Calculations with r2SCAN in VASP are used to determine the pressure at which the lattice parameter a of PbSb2O6 (P-31m) equals 5.2920 Å, within 0.0020 Å. Calculations can be carried out at the following settings only: 0, 1.5, 3, 4.5 and 6 GPa.

A starting value of 5.3178 Å is obtained at 0 GPa. It is known that pressure usually shortens the lattice parameters. With the current value too high, the setting is therefore moved to 1.5 GPa, and 5.3066 Å is obtained. From a linear estimate based on the last two results, the target should be reached near 3.5 GPa. The run is therefore made at 3 GPa, the closest setting available, and 5.2971 Å is obtained. If the last two points are joined by a straight line, the target is met at roughly 3.8 GPa. At 4.5 GPa, the nearest setting that can be used, the result is 5.2884 Å. No setting meets the tolerance. The neighbouring settings 3 GPa and 4.5 GPa give results on either side of 5.2920 Å, and the nearer of them, from 4.5 GPa, is 5.2884 Å. Linear interpolation between the two places the target at about 3.9 GPa.